Finding a crystal with a given minimum direct gap among crystals that contain nitrogen

Task: find which of 12 crystals that contain nitrogen had a minimum direct gap of 1.599 eV, within 0.070 eV. The minimum direct gap was calculated with mBJ in VASP, one candidate at a time. Before these runs, the structures had been relaxed using r2SCAN. The table gives the known mean atomic mass of every candidate.

```json
[
  {"candidate": "Si3GeSn2N8", "structure": "Pm", "mean atomic mass (u)": 36},
  {"candidate": "BeSiN2", "structure": "Pca2_1", "mean atomic mass (u)": 16},
  {"candidate": "Sc2Al3InN6", "structure": "Amm2", "mean atomic mass (u)": 31},
  {"candidate": "AgNO3", "structure": "R-3c", "mean atomic mass (u)": 34},
  {"candidate": "Hf3Ge3N8", "structure": "Pm", "mean atomic mass (u)": 62},
  {"candidate": "LaHfNO2", "structure": "Pmma", "mean atomic mass (u)": 73},
  {"candidate": "Sc3Al2GaN6", "structure": "Amm2", "mean atomic mass (u)": 29},
  {"candidate": "Cu3N", "structure": "ReO3 type", "mean atomic mass (u)": 51},
  {"candidate": "Sc3Al2N5", "structure": "C2/m", "mean atomic mass (u)": 26},
  {"candidate": "Si5PbN8", "structure": "R-3m", "mean atomic mass (u)": 33},
  {"candidate": "YSc4GaN6", "structure": "P2/m", "mean atomic mass (u)": 35},
  {"candidate": "LaTiNO2", "structure": "Pmma", "mean atomic mass (u)": 47}
]
```

For crystals that contain nitrogen, earlier results showed mean atomic mass and minimum direct gap moving in opposite directions: where the mean atomic mass was higher, the minimum direct gap was mostly smaller. The candidates were chosen accordingly.

First candidate: AgNO3. Its minimum direct gap came out as 2.482 eV.

Above target, so the search went to LaTiNO2, whose mean atomic mass of 47 u is higher. Result: 1.552 eV.

The value fell within the tolerance, so the search ended with this crystal.